## Target longitudinal speed of sound: candidates among crystals of four elements

Using SevenNet with SevenNet-0, we calculate the longitudinal speed of sound of 16 crystals of four elements one by one until one comes to 6.4 km/s, within 0.1 km/s.

For each candidate, the mean nearest-neighbour distance is known from earlier calculations and is shown below.

```json
[
  {"candidate": "LiGe2BiO6 (P4/mmm)", "mean nearest-neighbour distance (Å)": 2.037},
  {"candidate": "CsLaPb2O6 (P4/mmm)", "mean nearest-neighbour distance (Å)": 2.335},
  {"candidate": "Ti4Ga2FeCo5 (Amm2)", "mean nearest-neighbour distance (Å)": 2.471},
  {"candidate": "Zn3AlGaO6 (R3m)", "mean nearest-neighbour distance (Å)": 1.962},
  {"candidate": "ZrHf2NbN4 (P2/m)", "mean nearest-neighbour distance (Å)": 2.248},
  {"candidate": "Mg2TiSiO6 (R3)", "mean nearest-neighbour distance (Å)": 1.874},
  {"candidate": "BaSrHf2O6 (Fm-3m)", "mean nearest-neighbour distance (Å)": 2.259},
  {"candidate": "Cu3Ag6Pd3Sn4 (Cm)", "mean nearest-neighbour distance (Å)": 2.810},
  {"candidate": "TaWMoAs3 (P3m1)", "mean nearest-neighbour distance (Å)": 2.578},
  {"candidate": "ScInSi2O7 (C2/c)", "mean nearest-neighbour distance (Å)": 1.728},
  {"candidate": "YScSi2O7 (C2/m)", "mean nearest-neighbour distance (Å)": 1.741},
  {"candidate": "Ca2LaSiP (P4mm)", "mean nearest-neighbour distance (Å)": 2.890},
  {"candidate": "Al12SbAs2P9 (Cm)", "mean nearest-neighbour distance (Å)": 2.389},
  {"candidate": "Mg5HgSe2S4 (P3m1)", "mean nearest-neighbour distance (Å)": 2.499},
  {"candidate": "CaMgAsBr (Pmm2)", "mean nearest-neighbour distance (Å)": 2.685},
  {"candidate": "AlInCdO4 (R3m)", "mean nearest-neighbour distance (Å)": 2.018}
]
```

Among crystals of four elements, a larger mean nearest-neighbour distance has mostly gone with a lower longitudinal speed of sound in earlier results, and the search uses this as a guide.

First, BaSrHf2O6: the result is 6.2 km/s.

This is too low, so the next candidate has a smaller mean nearest-neighbour distance: ZrHf2NbN4, with 2.248 Å. It gives 6.1 km/s.

Against the rule of thumb, ZrHf2NbN4 took the value further from the target. The mean nearest-neighbour distance alone does not decide the outcome, and we go on. Since the value is below the target, we turn to LiGe2BiO6, with a smaller mean nearest-neighbour distance of 2.037 Å. It returns 6.5 km/s.

This crystal falls within the tolerance and is therefore the match. The search took three runs.